The minimum direct gap of 10 crystals that contain zinc is computed candidate by candidate at the PW91 level in GPAW until a value of 2.5 eV within 0.1 eV is obtained. Prior to these calculations, all structures were relaxed with PBEsol.

The following table gives the mean atomic mass of each candidate, which is known in advance.

```
candidate   structure  mean atomic mass (u)
ZnCd3HgS5          Cm                  76.3
MgZnGeSnO6         R3                  37.7
ZnCdSi2O6          R3                  33.0
ZnCd2SeS2        Imm2                  72.2
MgZnIn4O8       F-43m                  48.4
Zn2TeSe           R3m                  84.3
CsZnCl3          R-3m                  60.9
ZnGa4CdO8       F-43m                  41.8
Zn4TeS3          P3m1                  60.7
ZrZnO3            R3c                  40.9
```

Earlier results for crystals that contain zinc show that a higher mean atomic mass mostly goes with a smaller minimum direct gap, and this trend is used to guide the choice of candidates. The first candidate, ZnGa4CdO8, yields a minimum direct gap of 2.1 eV. The result lies below the target, and the next candidate is therefore MgZnGeSnO6, whose mean atomic mass is lower at 37.7 u. A value of 2.5 eV is obtained. With this value, the target of 2.5 eV is reached, and this crystal was taken as the answer after two runs.